Which biaxial strain in the (0001) plane gives AlGaO3 (R3m) a band gap of 2.847 eV, within 0.020 eV, is the question here, and calculations with r2SCAN+D3(BJ) in VASP settle it. Runs are available at -1, -0.5, 0, +0.5 and +1 % and at no other settings.

The first run, at 0 %, gives 2.710 eV. We need a second point to find the direction, as the result is too low. At +0.5 %, the calculation yields 2.844 eV. This meets the target of 2.847 eV within the tolerance, so no further runs are needed.